We determine the pressure at which the Young's modulus of AlCo (CsCl type) reaches 357.10 GPa within 3.00 GPa, using PBEsol calculations in Quantum ESPRESSO. Calculations are available only at the following settings: 0, 3, 6, 9 and 12 GPa.

The first run, at 0 GPa, gives 297.52 GPa. With the first result, obtained at the end of the range, lying below the target, the remaining candidates all lie on one side. 3 GPa follows and yields 312.38 GPa. The linear estimate is 12.0 GPa. The nearest setting, 12 GPa, is calculated next and gives 356.33 GPa. With 356.33 GPa at 12 GPa, the search ends after three runs.